For GaInCu2S4 (I-42m), the pressure was sought at which the band gap equalled 0.87 eV to within 0.02 eV. The band gap was calculated with mBJ using VASP 6.6.1. Before these calculations, the structures were relaxed with HSE06. No settings other than 0, 1.5, 3, 4.5 and 6 GPa could be used for the runs.

Starting at 3 GPa, the calculation gave a value of 1.06 eV. Being too high, the result called for a second run, since one run alone did not indicate the direction. At 1.5 GPa, the value was 0.99 eV. A straight line through the last two results reached the target at about -1.1 GPa. The nearest available setting was 0 GPa, which gave 0.88 eV. This value satisfied the tolerance set for the target, and the search finished after three runs in total.